**Screening crystals that contain gallium for a specified minimum direct gap**

To find which of 11 crystals that contain gallium reaches a minimum direct gap of 1.74 eV within 0.10 eV, the minimum direct gap is calculated for one candidate after another with LDA in GPAW. Before these calculations, all structures were relaxed with PBEsol.

Each candidate's mean atomic mass is available in advance, as listed here.

| candidate | structure | mean atomic mass (u) |
|---|---|---|
| Ga2HgSe2 | C2/m | 99.6 |
| Ga2InN3 | P3m1 | 49.4 |
| GaAlP2 | P-4m2 | 39.7 |
| AlGa2As2P | P3m1 | 57.9 |
| GaHO2 | Pnma | 25.7 |
| ScAlGa2O6 | Cm | 30.7 |
| Al2GaIn3N6 | P3m1 | 46.0 |
| GaInO3 | Cm | 46.5 |
| Ga4InBN6 | Cm | 40.7 |
| LaGaO3 | R-3c | 51.3 |
| Sc2AlGaS6 | R3 | 37.9 |

For crystals that contain gallium, previous results link a higher mean atomic mass to a smaller minimum direct gap in most cases, which informs the next choice.

1. Starting with Al2GaIn3N6 gives a minimum direct gap of 0.62 eV.
2. The result falls short of the target. Next is a crystal with a lower mean atomic mass, GaHO2 (25.7 u), which gives 3.60 eV.
3. A linear estimate from the last two results gives a mean atomic mass of about 38.4 u. The closest remaining candidate is Sc2AlGaS6 (37.9 u), which yields 1.75 eV.

This crystal meets the criterion, so no further candidates are checked.